**Search among films with (110) faces for a given ionisation energy**

This entry records a search among 14 films with (110) faces for one with an ionisation energy of 5.25 eV, to within 0.10 eV. Candidates are calculated one after another using HSEsol in VASP. The structures used here are those obtained from a relaxation with PBE. The candidates and their band gap, as obtained in earlier calculations, are as follows.

```json
[
  {"candidate": "BSb(110)", "crystal structure": "zinc blende", "film": "3.7 Å", "band gap (eV)": 1.5},
  {"candidate": "GeSe2(110)", "crystal structure": "I-42d", "film": "12.9 Å", "band gap (eV)": 2.3},
  {"candidate": "AlP(110)", "crystal structure": "zinc blende", "film": "9.7 Å", "band gap (eV)": 1.7},
  {"candidate": "BaCl2(110)", "crystal structure": "fluorite", "film": "15.5 Å", "band gap (eV)": 6.0},
  {"candidate": "SiGe(110)", "crystal structure": "zinc blende", "film": "6.0 Å, H-capped", "band gap (eV)": 2.2},
  {"candidate": "SnO2(110)", "crystal structure": "–", "film": "7 Å, Sn at the surface", "band gap (eV)": 2.9},
  {"candidate": "InCuSe2(110)", "crystal structure": "I-42d", "film": "6.2 Å", "band gap (eV)": 1.6},
  {"candidate": "Ge6As2N4O3(110)", "crystal structure": "–", "film": "9 Å, As at the surface", "band gap (eV)": 0.9},
  {"candidate": "SiO2(110)", "crystal structure": "C222_1", "film": "13.1 Å", "band gap (eV)": 3.2},
  {"candidate": "InAs(110)", "crystal structure": "zinc blende", "film": "17.5 Å", "band gap (eV)": 0.8},
  {"candidate": "AlAs(110)", "crystal structure": "zinc blende", "film": "10.1 Å", "band gap (eV)": 1.4},
  {"candidate": "Hf2Sn3O10(110)", "crystal structure": "–", "film": "7 Å, Hf at the surface", "band gap (eV)": 3.1},
  {"candidate": "CsH(110)", "crystal structure": "CsCl type", "film": "5.4 Å", "band gap (eV)": 2.8},
  {"candidate": "GaCuS2(110)", "crystal structure": "I-42d", "film": "7.6 Å", "band gap (eV)": 2.5}
]
```

Among films with (110) faces, a larger band gap has in earlier results mostly gone with a higher ionisation energy, and the selection is made accordingly. The first calculation, for BaCl2(110), yielded 7.16 eV. The value lies above the target. The next calculation was for SiO2(110), which has a smaller band gap (3.2 eV), and the result was 7.66 eV. Against expectation, SiO2(110) gave a result further from the target. The band gap does not account for everything, and the search goes on. As the value is too high, the search moved to a smaller band gap, choosing InAs(110) (0.8 eV). The calculation gave 5.28 eV. This identifies the crystal in question, and no further candidates were examined.